The question addressed here is at which strain along [010] under uniaxial stress the mean nearest-neighbour distance of Co4Si3Ge (P2_1) comes to 2.276 Å, allowing a deviation of 0.001 Å. Calculations with PBEsol, run in Quantum ESPRESSO, are used to answer it. Calculations in this data set can be run only at 0, +1.2, +2.4 and +3.6 %, and no intermediate settings are available.

At 0 %, the starting point, the calculation yields 2.267 Å. The value so far was too low, and since stretching a crystal usually moves its atoms apart, the search moved to +1.2 %, which gave 2.271 Å. A linear estimate from the last two runs places the target near +2.7 %, so the next run is made at the nearest available setting, +2.4 %. It yields 2.276 Å. That result lies close enough to the target of 2.276 Å, and no further runs were needed.